This section records a search for the biaxial strain in the (110) plane that brings the minimum direct gap of BaZrO3 (cubic perovskite) to 3.23 eV, with a tolerance of 0.02 eV. All runs use PW91 in Quantum ESPRESSO. Calculations are available only at the following settings: 0, +0.8, +1.6 and +2.4 %.

The first run, at 0 %, gives 3.41 eV. The first run was made at a setting at one end of the range, and its value was too high, so only settings on one side remain. The next run therefore uses +0.8 %, which gives 3.31 eV. A linear estimate from the last two runs puts the target at about +1.44 %. The closest setting available is +1.6 %, and it gives 3.22 eV. That is close enough to 3.23 eV, and no further runs are made. In total three runs were needed.